Using GPAW with LDA, we search for the biaxial strain in the (001) plane at which Y3In5N8 (Cmm2) reaches a minimum direct gap of 0.90 eV, within 0.03 eV. Calculations are available only at the following settings: -2.4, -1.2, 0, +1.2 and +2.4 %.

Our starting point is 0 %, which gives 1.19 eV.

This lies above the target. To learn which way the value moves, we add a run at -2.4 %, and it gives 1.41 eV.

From a straight line through the two most recent results, the target lies at about +3.2 %. So the next run is at +2.4 %, the nearest available setting. It gives 0.90 eV.

This lies close enough to the target, and we stop here.